Finding the strain along [0001] under uniaxial stress that gives AlIn6As3P4 (R3m) the volume per atom we want

At which strain along [0001] under uniaxial stress does AlIn6As3P4 (R3m) reach a volume per atom of 26.15 Å³, within 0.01 Å³? I worked this out with GFN1-xTB calculations in tblite. Keep in mind that the calculations can only be done at -0.5, 0, +0.5 and +1 %.

The run at +1 % came first, with 26.29 Å³. With the current value too high, and given that stretching a crystal usually gives it more volume, the sensible next step was 0 %. It produced 26.19 Å³.

The last two runs, joined by a straight line, point to roughly −0.40 %. I used −0.5 %, the closest available, and it gave 26.15 Å³. Since that falls inside the tolerance, no further runs were needed. In total it took three runs.